Which share of Zr replaced by Hf gives ZrO2 (P2_1/c) the wanted density

Question: at which share of Zr replaced by Hf does the density of ZrO2 (P2_1/c) reach 7.924 g/cm³, within 0.200 g/cm³? Answered by calculations with PBEsol in VASP. Available settings for the runs: 0, 25, 50, 75 and 100 %. No other values can be run.

Initial setting 25 %. Result: 6.949 g/cm³.

With the value too low and only one run so far, the next run is at 75 %. It gives 9.181 g/cm³.

Straight-line estimate: 47 %. Next run at the nearest available setting, 50 %. Result 8.057 g/cm³.

That meets the target 7.924 g/cm³ within tolerance. Search stopped after three runs.